The search concerns 9 crystals of space group Cm, of which one with a Young's modulus of 50.87 GPa (within 10.00 GPa) is wanted. Each Young's modulus is calculated separately with PET-OMat-S in UPET 0.3.1.

Values of the mean nearest-neighbour distance, obtained in earlier calculations, are given for each candidate in the following table.

| candidate | mean nearest-neighbour distance (Å) |
|---|---|
| Mg3ZnCd2Te6 | 2.77 |
| Cu3Sn2Sb2 | 2.70 |
| TaNbW2Si5 | 2.58 |
| Pb4Se5S3 | 2.78 |
| AlGa4InAs6 | 2.50 |
| Y3Sc4N7 | 2.28 |
| ZnBe2CdTe2Se2 | 2.40 |
| PtSn3Se7S | 2.59 |
| AlGa6SbAs6 | 2.50 |

It is known from earlier results for crystals of space group Cm that the Young's modulus is mostly lower when the mean nearest-neighbour distance is larger. The search is directed accordingly.

For Y3Sc4N7, taken first, the Young's modulus is found to be 309.59 GPa.

Too high a value is obtained, so the search moves to a larger mean nearest-neighbour distance. For Cu3Sn2Sb2, with 2.70 Å, the result is 44.86 GPa.

This crystal matches the target of 50.87 GPa, and the search is stopped.